Using GPAW with rSCAN, several runs were made to find the biaxial strain in its plane at which CuF2 (single layer) has an effective hole mass of 3.16 mₑ, allowing a difference of 0.01 mₑ. Only a fixed set of settings is available for the runs, namely -1.2, 0, +1.2 and +2.4 %.

Starting at 0 %, the calculated value is 3.04 mₑ.

The result lies below the target, but with only one run it is not clear which way to move. A second run at +1.2 % gives 3.15 mₑ. This meets the target of 3.16 mₑ within the tolerance, and the search ends.